Which of 11 crystals that contain germanium has a band gap of 1.37 eV, within 0.07 eV? To find out, the band gap is calculated with vdW-DF-C09 in SIESTA, one candidate at a time.

From earlier calculations, the mean nearest-neighbour distance of each candidate is already known:

| candidate | structure | mean nearest-neighbour distance (Å) |
|---|---|---|
| TiGe2O6 | C2/c | 1.78 |
| ZrTiGe2 | Pmn2_1 | 2.64 |
| ZrGe2SnO8 | C222 | 1.95 |
| Ge2Sb2Te4S | R3m | 2.90 |
| LaAuGe | P6_3mc | 2.80 |
| Cu2GeSnO4 | P4mm | 2.00 |
| Sc2Ge2Se5 | P-3m1 | 2.72 |
| SiGePb2O8 | C2/m | 1.90 |
| Ge3Pb5O8 | Imm2 | 2.17 |
| CdGe2SnO7 | C2 | 1.85 |
| HfTiGe2 | Cmmm | 2.65 |

Earlier results for crystals that contain germanium show that those with a larger mean nearest-neighbour distance mostly have a smaller band gap. This guides the choice of the next candidate.

For HfTiGe2, the first candidate, the result is 0.00 eV.

The result lies below the target. We move to a crystal with a smaller mean nearest-neighbour distance, Cu2GeSnO4 (2.00 Å), and get 0.00 eV.

Since the result is too low, the search turns to TiGe2O6, whose mean nearest-neighbour distance is smaller at 1.78 Å. Its result is 3.05 eV.

The last two results, taken along a straight line, suggest a mean nearest-neighbour distance of about 1.90 Å. Among the remaining candidates, SiGePb2O8 with 1.90 Å lies closest. Its result is 0.34 eV.

A straight-line estimate from the last two runs calls for a mean nearest-neighbour distance of around 1.85 Å. Next comes CdGe2SnO7, the nearest remaining candidate at 1.85 Å, which gives 1.55 eV.

With a target of 1.37 eV, the search comes up empty. Judging by the results and the rule that shaped the search, a suitable crystal would need a mean nearest-neighbour distance between 1.85 Å and 1.90 Å. Among the candidates not yet tried, none lies in that band. The nearest result remains that of CdGe2SnO7, at 1.55 eV.